At which biaxial strain in the (001) plane does the density of Cu3AsS4 (Pmn2_1) reach 4.484 g/cm³, within 0.005 g/cm³? Calculations with PBE+D3(BJ) in CP2K answer this. The available settings are 0, +0.5, +1 and +1.5 %, and no other values can be run.

Starting at +1 %, we obtain 4.455 g/cm³. It is known that stretching a crystal usually lowers its density. Since the value so far is too low, this points the search toward 0 %, and that setting gives 4.520 g/cm³. From a straight line through the two latest points, the target should be near +0.55 %. At +0.5 %, the nearest possible setting, we get 4.487 g/cm³. No more runs are needed, since this result is within the tolerance of the target.